Finding the pressure that gives Ge2SnPbTe5 (P3m1) a target lattice parameter a

At which pressure does the lattice parameter a of Ge2SnPbTe5 (P3m1) come to 4.2283 Å, within 0.0020 Å? This is determined here with r2SCAN+rVV10 calculations carried out in VASP. Only the settings 0, 0.5, 1 and 2 GPa are available for the runs.

The first calculation, at 2 GPa, gives 4.1954 Å.

So far the value is too low. Since pressure usually shortens the lattice parameters, the next setting should lie on the side that corrects this, and 0.5 GPa was chosen. It gave 4.2291 Å. This result lies close enough to the target, so no further runs are needed.